This entry looks for the biaxial strain in the (001) plane at which HfRh3 (Cu3Au type) has a volume per atom of 14.68 Å³, within 0.03 Å³. The runs use PBEsol in VASP. Only -3.6, -2.4, -1.2 and 0 % can be used as settings.

The first run, at -3.6 %, gives 14.19 Å³.

The value so far is too low. It is known that stretching a crystal usually gives it more volume. The next setting is therefore -1.2 %. It gives 14.53 Å³.

The last two points, joined by a straight line, meet the target at about -0.1 %. The closest setting on offer is 0 %. There the value is 14.70 Å³.

This is within the tolerance of the target. The search ends.